Our aim is to tune the pressure until the density of WSi2 (I4/mmm) equals 9.971 g/cm³ within 0.030 g/cm³, with every step computed using PBE in CP2K. The calculations, however, can only be carried out at 0, 5, 10 and 15 GPa, and at no other settings.

A first calculation at 0 GPa returns 9.753 g/cm³. The result up to this point is too low. It is known that pressure raises the density, so the setting has to be shifted accordingly, and with 10 GPa the calculation gives 10.164 g/cm³. The linear estimate based on the two most recent runs is about 5.3 GPa. Since 5 GPa is the nearest setting available, we calculate there and find 9.965 g/cm³. That is within the tolerance around the target of 9.971 g/cm³, which brings the search to an end.